## Searching films with (100) faces that contain silicon for a target work function

We screen 12 films with (100) faces that contain silicon for a work function of 4.34 eV, with a tolerance of 0.06 eV. Each calculation uses PBE in VASP and treats a single candidate. The table gives the mean nearest-neighbour distance of the candidates, taken from earlier calculations.

| candidate | crystal structure | film | mean nearest-neighbour distance (Å) |
|---|---|---|---|
| CoIrSi2(100) | P2_1 | 9.2 Å | 2.3207 |
| PtSi(100) | Pnma | 11.3 Å | 2.4070 |
| Si3GeC2(100) | I-4m2 | 4.9 Å | 1.9611 |
| WSiGe(100) | I4mm | 6.6 Å | 2.5942 |
| HfSiTe(100) | P4/nmm | 7.3 Å | 2.6583 |
| SrAuSi3(100) | I4mm | 4.5 Å | 2.6657 |
| TiTaSi2(100) | Immm | 5.4 Å | 2.5801 |
| ScZrHf2Si4(100) | – | 11 Å, Sc at the surface | 2.6082 |
| Ni3SiGe2(100) | – | 8 Å, Si at the surface | 2.3329 |
| SrSi(100) | Cmcm | 4.8 Å | 2.7635 |
| YPt2Si2(100) | P4/nmm | 6.3 Å | 2.5455 |
| NiPdSi2(100) | P2_1 | 9.1 Å | 2.3723 |

The choice of candidates follows a trend in earlier results for films with (100) faces that contain silicon. There, a larger mean nearest-neighbour distance mostly comes with a smaller work function.

1. We compute WSiGe(100) first and obtain 4.85 eV.
2. Since the value is above the target, we try SrSi(100), with a larger mean nearest-neighbour distance of 2.7635 Å. This gives 2.77 eV.
3. Fitting a straight line to the last two results gives a mean nearest-neighbour distance of about 2.6357 Å. Of the candidates left, HfSiTe(100) lies closest with 2.6583 Å. The calculation returns 4.29 eV.

This crystal is therefore the one sought, and the search ends.